Calculations with PBEsol in GPAW 26.7.0 are used to find out which biaxial strain in the (001) plane brings the Fermi velocity of NaInO (P4/mmm) to 5.816 ×10⁵ m/s, to within 0.020 ×10⁵ m/s. No settings other than -2.4, -1.2, 0, +1.2 and +2.4 % can be used in the calculations.

The search starts at 0 %, where the result is 5.531 ×10⁵ m/s.

This is lower than the target. To see which direction helps, a second run is made at -2.4 %, with a result of 5.803 ×10⁵ m/s.

Since this lies within the tolerance, no further runs are needed.